Target: a mean nearest-neighbour distance of 2.7184 Å for NaAlSi (P4/nmm), within 0.0010 Å. The setting varied is biaxial strain in the (001) plane, and each run is carried out with PBE+D3(BJ) in GPAW 26.7.0. The workflow supports runs at the following settings only: -2, -1, 0, +1 and +2 %.

The search begins with a run at 0 %. The result is 2.7159 Å.

At this point the result is too low. It is known that stretching a crystal usually moves its atoms apart, so the search moves to +1 %, obtaining 2.7186 Å. That is within the tolerance of the target value, and no further runs are needed.